The question is at which biaxial strain in the (001) plane the volume per atom of NiSi (Pnma) reaches 12.496 Å³, within 0.020 Å³. I answered it with PBE calculations in the unnamed code. The setup allows runs at -1, 0, +1 and +2 % and at no other settings.

The first run, at +1 %, gives 12.362 Å³.

The value so far is too low. Since stretching a crystal usually gives it more volume, the next run was +2 %, which gave 12.495 Å³. That is within the tolerance of the target, so the search ends here.